**Matching a required transverse speed of sound within crystals of two elements**

Which of 14 crystals of two elements has a transverse speed of sound of 4.0 km/s within 0.3 km/s? Candidates are calculated one at a time with PBE+D3 in GPAW. Known volumes per atom of the candidates, from earlier calculations, are as follows.

```
candidate     structure  volume per atom (Å³)
Mg2Sn      antifluorite                25.413
SiC              P6_3mc                10.452
SiC         zinc blende                10.456
Mg2Ge      antifluorite                21.232
InS           rock salt                22.291
AlSb           wurtzite                29.530
CuBr        zinc blende                22.482
InSb           wurtzite                35.154
GaAs           wurtzite                23.493
MgO           rock salt                 9.361
Mg2Si      antifluorite                20.666
AlAs           wurtzite                23.176
BaHg          CsCl type                35.740
CaHg          CsCl type                26.480
```

Earlier results for crystals of two elements show that a larger volume per atom mostly goes with a lower transverse speed of sound. This guides the choice among crystals of two elements.

First run: AlAs, giving 3.3 km/s. The last value is too low. Moving to a smaller volume per atom, the next candidate is Mg2Si, with 20.666 Å³. It gives 4.8 km/s. A straight line through the last two results places the target at a volume per atom of about 22.005 Å³. Of the remaining candidates, InS is nearest, at 22.291 Å³, and gives 1.7 km/s. From a straight line through the two latest results, the target corresponds to a volume per atom of about 21.085 Å³. The next candidate is Mg2Ge, at 21.232 Å³, with a result of 3.8 km/s. This crystal satisfies the requirement, so no further candidates are checked. Total: four runs.